### Biaxial strain in the (001) plane as a control on the mean nearest-neighbour distance of SiGe (Cm)

For SiGe (Cm), we search for the biaxial strain in the (001) plane that yields a mean nearest-neighbour distance of 2.422 Å within 0.002 Å, running PBEsol calculations in GPAW 26.7.0. Only the settings 0, +1.2, +2.4 and +3.6 % enter the calculations, so the answer must come from among them.

At 0 %, the first calculation yields 2.388 Å.

The search now has a value that is too low. Because stretching a crystal usually moves its atoms apart, it turns to +2.4 %, and this run produces 2.412 Å.

From the last two runs, a linear estimate gives about +3.4 %. The nearest setting we can use is +3.6 %, which yields 2.421 Å.

With this result inside the tolerance, the search concludes.